## Finding a crystal with a chosen heat capacity at 300 K among crystals of the CsCl type

We have 13 crystals of the CsCl type and want the one whose heat capacity at 300 K is 24.12 J/(K·mol of atoms), give or take 0.10 J/(K·mol of atoms). Each candidate is calculated separately with PET-OMAD-S in UPET 0.3.1.

Earlier calculations give the following mean nearest-neighbour distances for the candidates:

```
candidate,mean nearest-neighbour distance (Å)
YAu,3.0721
BaZn,3.4612
YAl,3.0859
SrCd,3.4353
MgSc,3.0850
BaHg,3.5469
RbI,3.7696
TiFe,2.5258
LiPd,2.5449
ScNi,2.7026
BeCu,2.3080
YCd,3.1948
BaSr,4.1575
```

Earlier results for crystals of the CsCl type show that those with a larger mean nearest-neighbour distance mostly have a higher heat capacity at 300 K. That is a useful guide when choosing the next candidate.

1. I started with BaZn, which gives 25.31 J/(K·mol of atoms).
2. That is too high, so the next candidate should have a smaller mean nearest-neighbour distance: YAu, with 3.0721 Å. It gives 25.21 J/(K·mol of atoms).
3. Too high. A smaller mean nearest-neighbour distance should help, so LiPd is next, with a mean nearest-neighbour distance of 2.5449 Å, and it gives 22.12 J/(K·mol of atoms).
4. A linear estimate from the last two results suggests a mean nearest-neighbour distance of about 2.8861 Å. Among those left, ScNi is closest with 2.7026 Å. Its result is 24.06 J/(K·mol of atoms).

So this crystal is the one, found after four runs.